Using SevenNet-0 in SevenNet, we look for the share of Ga replaced by In at which the longitudinal speed of sound of Ga6As5P (Cm) equals 3.955 km/s to within 0.040 km/s. We can run the calculation at 16.7, 50, 83.3 and 100 %, and at no other setting.

At 83.3 %, the first calculation gives 3.745 km/s. The result lies below the target, but a single run says nothing about the direction. A second run at 16.7 % gives 4.299 km/s. Following a straight line through the last two runs leads to roughly 58 %. The closest available setting, 50 %, yields 3.983 km/s. This meets the target of 3.955 km/s within the tolerance, so no further runs are needed.